**Searching among crystals of three elements for a crystal with a chosen mean nearest-neighbour distance**

Among 10 crystals of three elements, one with a mean nearest-neighbour distance of 1.8862 Å within 0.0500 Å is sought. The calculations use SevenNet-0 in SevenNet 0.13.0, one candidate at a time.

Each candidate comes with a known mean atomic mass, listed here.

```
candidate         mean atomic mass (u)
CsTaSe3 (P6_3mc)                 110.2
Co3Ni3Mo2 (P4mm)                  68.1
SrSeO4 (F-43m)                    38.4
ZnPb2Te3 (P-3m1)                 143.8
ZrHfN2 (P-3m1)                    74.4
Sr4BiSb (I4mm)                   113.5
ZnNi3B (Pm-3m)                    50.5
Ga2CdO4 (spinel)                  45.1
AgAu2N (P4/mmm)                  129.0
NiP2O6 (P-31m)                    24.1
```

For crystals of three elements, earlier results indicate that mean nearest-neighbour distance is mostly larger where mean atomic mass is higher. The search uses this to pick candidates. For the first candidate, ZrHfN2, the mean nearest-neighbour distance comes out at 2.2778 Å. Too high. Next is Ga2CdO4, whose mean atomic mass of 45.1 u is lower, with a result of 2.0587 Å. Since the result is too high, SrSeO4 is chosen next for its lower mean atomic mass of 38.4 u, and it gives 1.9092 Å. Being within the tolerance, this crystal concludes the search.